Which of 12 crystals of space group I-4m2 has a volume per atom of 28.378 Å³, within 0.700 Å³? The volume per atom is calculated for one candidate at a time, with PBE+D3 in CP2K 2026.2.

The following table gives the known mean atomic mass of every candidate.

| candidate | mean atomic mass (u) |
|---|---|
| Al2InP2N | 41 |
| GaIn2P3 | 65 |
| CdHg2Te3 | 149 |
| Ga4InP5 | 55 |
| Al3Ga4SbAs6 | 67 |
| MgCd2Te3 | 105 |
| MgZn2Te3 | 90 |
| MgHg2Te3 | 135 |
| GaIn2Sb3 | 111 |
| Cd2HgTe2Se | 127 |
| Ga4InN5 | 46 |
| MgCd2Se3 | 81 |

For crystals of space group I-4m2, earlier results indicate that a higher mean atomic mass mostly goes with a larger volume per atom, and the choice of candidates is guided by this.

For Al2InP2N, taken first, the result is 17.841 Å³.

The value is below the target, which points to a higher mean atomic mass. Accordingly, MgCd2Se3 (mean atomic mass 81 u) is calculated and gives 28.147 Å³.

This crystal is therefore the one that was sought, and the search ends here.